At which strain along [0001] under uniaxial stress does the uniaxial stress of CuSe (P6_3/mmc) reach 2.3 GPa, within 0.2 GPa? Calculations with PET-OMAD-S in UPET answer this. Calculations are available only at -2, -1, +1 and +2 %.

Starting at −1 %, the value is −1.2 GPa.

So far the result is too low, and more stretching needs more tensile stress. The search therefore continues with +1 %, giving 1.2 GPa.

A straight line through the last two runs reaches the target at about +1.9 %. The nearest available setting, +2 %, gives 2.4 GPa.

The search therefore ends, since the result is within the tolerance.